Finding the pressure that gives CaO (rock salt) its desired Young's modulus

Calculations with PBEsol, performed in VASP, are used to locate the pressure at which CaO (rock salt) has a Young's modulus of 214 GPa, within 3 GPa. Within this study, a crystal can be computed at 0, 4, 8, 12 and 16 GPa only.

A first calculation at 0 GPa yields 195 GPa. Since the first run already used an extreme setting and its result came out too low, there was no choice about the direction of the next step. That step was 4 GPa, with a result of 213 GPa. The result falls within the tolerance, which concludes the search.